For Hf4NbCrN6 (P-3m1), the strain along [0001] under uniaxial stress was sought at which the calculated maximum atomic spin moment equals 1.90 μB within 0.01 μB. All runs used PBEsol in VASP 6.6.1. Only the settings -1.2, 0, +1.2 and +2.4 % were accessible in the calculations.

The first run, at 0 %, gives 1.81 μB. This is below the target, and since a single run does not show which direction to take, a second run follows at +1.2 %, giving 1.91 μB. The result meets the target of 1.90 μB within the tolerance, which ends the search.